The question is which of 10 crystals of space group R3m has an elastic constant C44 of 9.6 GPa. A tolerance of 0.6 GPa is allowed. Each candidate is calculated one at a time with optB88-vdW in CP2K.

The formation energy of every candidate is known from earlier calculations. It is shown below.

| candidate | formation energy (eV/atom) |
|---|---|
| SnBiSbTe4 | −0.23 |
| ReTeS | −0.07 |
| InSe | −0.53 |
| ReSeS | −0.27 |
| BiSbTe2Se | −0.24 |
| Al2SbAs | −0.42 |
| GaInSe2 | −0.53 |
| LiAgCl2 | −1.33 |
| InBSb2 | 0.44 |
| BiSbTeSe2 | −0.24 |

Earlier results for crystals of space group R3m show a pattern. Those with a higher formation energy mostly have a higher elastic constant C44. This guides the choice.

The first calculation is for InBSb2. It yields 22.9 GPa.

The result lies above the target. So we move to a lower formation energy. BiSbTe2Se, with −0.24 eV/atom, gives 18.1 GPa.

Too high. The next candidate needs a lower formation energy. We take InSe, at −0.53 eV/atom. The result is 9.3 GPa.

This crystal fits. The search is complete after three runs.